We look for the strain along [110] under uniaxial stress that brings the volume per atom of MnGa4FeO8 (F-43m) to 10.64 Å³ within 0.01 Å³, using PBEsol in VASP 6.6.1. Runs are possible at -3.6, -2.4, -1.2 and 0 %, and at no other setting.

The first run, at -1.2 %, gives 10.59 Å³.

We know that stretching a crystal usually gives it more volume. With the current value too low, this points to 0 %, which yields 10.64 Å³. This matches the target 10.64 Å³ within the tolerance, so no further run is needed. The search uses two runs.